Goal: the strain along [001] under uniaxial stress that brings the transverse strain of NbP (I4_1md) to -0.484 %, within 0.050 %. Each run is a calculation with PBEsol in CP2K. The calculations can be set up at -2, -1, +1 and +2 %, and at no other settings.

The run at -1 % comes out at 0.244 %. The value so far is too high. Since a crystal that is stretched in one direction usually shrinks across it, the next run moves to +1 %, which gives -0.273 %. Linearly, the last two runs point to about +1.8 %. The run at +2 %, as close as the settings allow, gives -0.515 %. This meets the target of -0.484 % within the tolerance, which ends the search.

The table below lists all runs described above, in the order in which they were made.

```
strain (%),transverse strain (%)
-1,0.244
1,-0.273
2,-0.515
```